TaNbRu2 (P4mm): finding the biaxial strain in the (110) plane that gives a target mean nearest-neighbour distance

The aim was a mean nearest-neighbour distance of 2.6948 Å for TaNbRu2 (P4mm), within 0.0020 Å, by varying the biaxial strain in the (110) plane. Calculations used PET-OMat-S in UPET. Only 0, +1.5, +3 and +4.5 % are available as settings for the runs.

The run at +3 % gives 2.6846 Å. The value is too low, and one run does not show which way to go. A run at +1.5 % gives 2.6960 Å. At +1.5 %, the value of 2.6960 Å meets the target of 2.6948 Å. The exact value of 2.6948 Å corresponds to about +1.66 %, interpolated between the runs.